### Dependence of the density of Ni2Ge (Pnma) on the biaxial strain in the (100) plane

A search was made for the biaxial strain in the (100) plane at which the density of Ni2Ge (Pnma) equals 9.144 g/cm³ to within 0.005 g/cm³, using PET-MAD-S 1.6 as implemented in UPET 0.3.1. Calculations are available only at -1, -0.5, 0, +0.5 and +1 %, so the search is confined to these settings.

The first calculation, at 0 %, gives 9.112 g/cm³. It is known that stretching a crystal usually lowers its density. As the result so far was too low, the search continued with −0.5 %, yielding 9.131 g/cm³. A linear estimate based on the two most recent runs places the target near −0.84 %, so the next calculation is made at −1 %, the closest available setting. It yields 9.146 g/cm³. That result falls within the tolerance, which brought the search to an end.